The biaxial strain in the (0001) plane at which the density of TiSe2 (CdI2 type) reaches 5.61 g/cm³, within 0.01 g/cm³, is sought by calculations with PBE+D3(BJ) in GPAW 26.7.0. No settings other than -1, -0.5, 0, +0.5 and +1 % can be used for runs.

The first run, at 0 %, gives 5.57 g/cm³.

Because stretching a crystal usually lowers its density, and the value so far is too low, the search was moved to −0.5 %. A value of 5.61 g/cm³ was found.

This lies within the tolerance of the target, and the search is stopped here.